We search 14 crystals of space group P-6m2 that contain zirconium for a volume per atom of 34.139 Å³, within 0.700 Å³, and calculate the volume per atom for one candidate at a time with PET-OMat-S in UPET.

Before the search, we collect the known mean atomic mass of every candidate in a table.

```
candidate    mean atomic mass (u)
ZrTi                        69.55
ZrVC2                       41.55
Zr7V                        86.19
ZrMoC2                      52.80
ZrTiGe2                     71.09
ZrRuN2                      55.08
MgZrCu2O4                   38.33
ZrTiMoC                     61.76
BaSrZr2Se6                  88.12
Zr6GaSn                     91.97
Zr2Nb3N5                    53.12
ZrCo6Si2Ge4                 60.89
BaY2Zr                     101.59
ZrWN2                       75.77
```

For crystals of space group P-6m2 that contain zirconium, earlier results link a higher mean atomic mass to a larger volume per atom in most cases, and this guides the choice.

We begin the search with Zr2Nb3N5. Its volume per atom comes out as 11.582 Å³. To raise the result, we look for a crystal with a higher mean atomic mass. Zr6GaSn, at 91.97 u, gives 21.624 Å³. This is below the target, so we pick a crystal with a higher mean atomic mass next: BaY2Zr, with a mean atomic mass of 101.59 u. It gives 33.831 Å³. The result falls within the tolerance, so this is the crystal the search is after.